In this exercise, the minimum optical phonon frequency of 11 crystals that contain phosphorus is calculated one candidate at a time, using PBEsol in VASP 6.6.1, until one comes within 4.00 cm⁻¹ of 73.69 cm⁻¹.

For each candidate the volume per atom is known from earlier work, and the values are shown below.

| candidate | structure | volume per atom (Å³) |
|---|---|---|
| LiZnPS4 | I-4 | 20.805 |
| Hf2PC | P-3m1 | 14.771 |
| In6SbAs2P3 | P-4m2 | 27.773 |
| MnNi2P | Heusler | 11.002 |
| In4Sb3P | Pmm2 | 32.105 |
| Al3Ga2AsP4 | Cm | 20.785 |
| B3SbAsP | Imm2 | 14.225 |
| Na3P | P6_3/mmc | 22.960 |
| Ga2PN | Pmn2_1 | 15.273 |
| Al4As3P | R3m | 22.285 |
| Li2AgP | P6_3/mmc | 15.095 |

To guide the choice, we rely on earlier results for crystals that contain phosphorus: where the volume per atom is larger, the minimum optical phonon frequency is mostly lower. First, MnNi2P is calculated, giving a minimum optical phonon frequency of 150.66 cm⁻¹. To bring the value down, we pick a crystal with a larger volume per atom: Na3P, at 22.960 Å³. This gives 86.82 cm⁻¹. A linear estimate from the last two results suggests a volume per atom of about 25.419 Å³. Among those left, In6SbAs2P3 is nearest, with 27.773 Å³. Its result is 34.77 cm⁻¹. After three runs, the search stops without a match. Judging by the results so far and the rule that guided the search, the crystal we want should have a volume per atom between 22.960 Å³ and 27.773 Å³, but none of the untried candidates falls in that range. The closest result was that of Na3P, at 86.82 cm⁻¹.